## Selecting among crystals that contain gallium by Young's modulus

Which of 14 crystals that contain gallium has a Young's modulus of 76.5 GPa, within 7.0 GPa? To answer this, the candidates are calculated one at a time with MACE-MPA-0+D3(BJ) in MACE 0.3.16.

For each candidate, the volume per atom is already known from earlier calculations. The following table gives these values.

```
candidate     structure  volume per atom (Å³)
ZnGa6SiN8            Pm                11.170
AlGaIn3Sb5          R3m                32.285
Al2Ga3InAs6        C222                23.758
Lu2ScGaO6         P-6m2                12.441
Al2GaIn9Se12       P31m                28.861
MgAlGa3CdO8         R3m                10.866
Al2Ga6P7N            Pm                18.948
ScGaO3             P3m1                11.892
ZnAlGaO4           Imma                10.098
GaIn3Te4           P3m1                33.774
Ga3SbAs2             Pm                24.667
YAl2Ga2InN6          P1                12.527
Sc2GaInO6           R-3                12.218
Ga5AsP4              Cm                20.728
```

For crystals that contain gallium, a larger volume per atom mostly goes with a lower Young's modulus. The search uses this as a guide.

1. The search begins with ScGaO3, which gives 131.6 GPa.
2. This is too high. So the next candidate should have a larger volume per atom. It is Al2Ga6P7N, with a volume per atom of 18.948 Å³. It gives 108.7 GPa.
3. On a straight line through the last two points, the target lies at a volume per atom of about 28.870 Å³. Al2GaIn9Se12, with 28.861 Å³, is nearest among those left. Its result is 40.2 GPa.
4. A linear estimate from the last two results places the target near a volume per atom of 23.608 Å³. The closest remaining candidate is Al2Ga3InAs6 (23.758 Å³). It gives 81.2 GPa.

That matches the target. No further crystal needs to be checked.